Calculations with PBE in GPAW 26.7.0 are used to find the share of Si replaced by Ge at which the lattice parameter c of Si4SnC5 (I-4m2) equals 22.6986 Å to within 0.0500 Å. Within this work, runs are possible at 0, 25, 62.5, 87.5 and 100 % and at no other settings.

Starting at 87.5 %, the calculation gives 23.5156 Å. The value is too high. Which way to move is not yet known from one run, so 100 % is tried next and gives 23.6318 Å. Since the last step moved away from the target, the search turns to 62.5 % on the other side, giving 23.2853 Å.

Moving on in the same direction, the next run is at 25 % and gives 22.9483 Å. Although the last step moved toward the target, it fell short, and 0 % is tried next, giving 22.7255 Å. Since this result is close enough to the target of 22.6986 Å, the search ends.